**Among crystals of space group Amm2 that contain boron, a crystal with the wanted shear modulus**

Among 15 crystals of space group Amm2 that contain boron, the aim is to find a crystal with a shear modulus of 86.03 GPa, within 6.00 GPa. The calculations use PET-OMat-S in UPET and treat one candidate at a time. Earlier calculations provide the mean nearest-neighbour distance for every candidate, as listed in the table.

```json
[
  {"candidate": "B4PN3", "mean nearest-neighbour distance (Å)": 1.6314},
  {"candidate": "AlB3P4", "mean nearest-neighbour distance (Å)": 2.0299},
  {"candidate": "VMnAl2B2", "mean nearest-neighbour distance (Å)": 2.0614},
  {"candidate": "FeCuBC", "mean nearest-neighbour distance (Å)": 1.8560},
  {"candidate": "MnCoB2", "mean nearest-neighbour distance (Å)": 1.9801},
  {"candidate": "FePtB2", "mean nearest-neighbour distance (Å)": 2.0116},
  {"candidate": "NbMnB2", "mean nearest-neighbour distance (Å)": 2.0427},
  {"candidate": "Co4Ni3PtB4", "mean nearest-neighbour distance (Å)": 2.0959},
  {"candidate": "AlB3As4", "mean nearest-neighbour distance (Å)": 2.1436},
  {"candidate": "GaB3Sb4", "mean nearest-neighbour distance (Å)": 2.3468},
  {"candidate": "GaB3P4", "mean nearest-neighbour distance (Å)": 2.0251},
  {"candidate": "TiCrMo2B4", "mean nearest-neighbour distance (Å)": 2.0473},
  {"candidate": "AlB3N4", "mean nearest-neighbour distance (Å)": 1.6057},
  {"candidate": "CoNiB2", "mean nearest-neighbour distance (Å)": 1.9453},
  {"candidate": "AlB3Sb4", "mean nearest-neighbour distance (Å)": 2.3504}
]
```

Since earlier results for crystals of space group Amm2 that contain boron show that those with a larger mean nearest-neighbour distance mostly have a lower shear modulus, the mean nearest-neighbour distance of each candidate offered a guide to where its shear modulus would lie. The first result is that of NbMnB2: 165.16 GPa. This is too high, so a crystal with a larger mean nearest-neighbour distance is next: AlB3Sb4, whose mean nearest-neighbour distance is 2.3504 Å. It gives 47.47 GPa. The result is too low. Turning to a smaller mean nearest-neighbour distance, the next candidate is AlB3As4 (2.1436 Å), which gives 73.16 GPa. A straight line through the last two results puts the target at a mean nearest-neighbour distance of about 2.0400 Å. Of the candidates left, TiCrMo2B4 comes nearest (2.0473 Å), and it gives 188.90 GPa. The last two results, joined by a straight line, point to a mean nearest-neighbour distance of about 2.1329 Å. Running Co4Ni3PtB4 (2.0959 Å), the nearest remaining, gives 89.23 GPa. The search ends here, as this crystal is the one that was looked for.